**Crystals that contain potassium: looking for a suitable density**

Here is the search for a density of 3.471 g/cm³, within 0.100 g/cm³, among 11 crystals that contain potassium. The density was calculated for one candidate at a time, with PET-OMat-S in UPET.

For guidance, the table below gives the known mean atomic mass of each candidate.

| candidate | mean atomic mass (u) |
|---|---|
| Rb2KAlF6 (Fm-3m) | 35.10 |
| K4BeP2 (R-3m) | 32.48 |
| K5Cd2As3 (I4/mmm) | 64.51 |
| K3Fe2Cl7 (I4/mmm) | 39.76 |
| K4BeSb2 (R-3m) | 58.42 |
| KGdRu2S6 (P4/mmm) | 59.08 |
| KLaZr2Se6 (P4/mmm) | 83.43 |
| KNbS3 (cubic perovskite) | 45.64 |
| KAuS5 (Ibam) | 56.62 |
| KClO4 (F-43m) | 23.09 |
| KLi6Sc (R-3m) | 15.71 |

For crystals that contain potassium, previous results suggest that where the mean atomic mass is higher, the density is mostly higher too. I let that guide the search.

1. KNbS3 was calculated first and gave a density of 3.241 g/cm³.
2. With the result too low, I turned to KAuS5, which has a higher mean atomic mass (56.62 u), and obtained 3.357 g/cm³.
3. Going by a straight line through the last two results, the target should lie at a mean atomic mass near 67.41 u. I chose K5Cd2As3 (64.51 u), the closest of those not yet tried, and got 3.402 g/cm³.

So this is the crystal in question, and the search ended after three runs.